Searching crystals of space group P2/m that contain platinum for one with the wanted net spin moment per atom

The question was which of 10 crystals of space group P2/m that contain platinum has a net spin moment per atom of 0.8 μB, to within 0.1 μB. I calculated the net spin moment per atom for one candidate at a time with PBE in Quantum ESPRESSO. Earlier calculations already give us the density of states near the Fermi level for every candidate, listed here:

```
candidate   DOS within 0.2 eV of the Fermi level (states/eV per atom)
Mn5Pd3Pt2                                                        0.40
Ni5Pt                                                            1.67
Fe2NiPt3                                                         0.95
Ni3Pt                                                            1.39
CoNi2Pt                                                          1.33
Mn3Co2Pt5                                                        0.82
Fe2Ni2PdPt                                                       0.87
Fe2CoPt                                                          1.01
Fe2NiPt                                                          0.88
CoCu2Pt                                                          0.98
```

Within crystals of space group P2/m that contain platinum, earlier results point to a smaller net spin moment per atom for those with a higher density of states near the Fermi level in most cases, so I used that as a guide.

The search began with Ni5Pt, giving 0.6 μB. Too low, so I moved to a crystal with a lower density of states near the Fermi level, namely Ni3Pt (1.39 states/eV per atom), which gave 0.5 μB. The result for Ni3Pt moved away from the target, against the rule of thumb, so the density of states near the Fermi level is clearly not all that counts. Since the result is below the target, I picked Fe2CoPt, whose density of states near the Fermi level is lower, at 1.01 states/eV per atom. It came out at 1.9 μB. Going by a straight line through the last two results, the target should lie at a density of states near the Fermi level near 1.31 states/eV per atom. I chose CoNi2Pt (1.33 states/eV per atom), the closest of those not yet tried, and got 0.9 μB. This crystal fits the target, so no further candidates needed checking.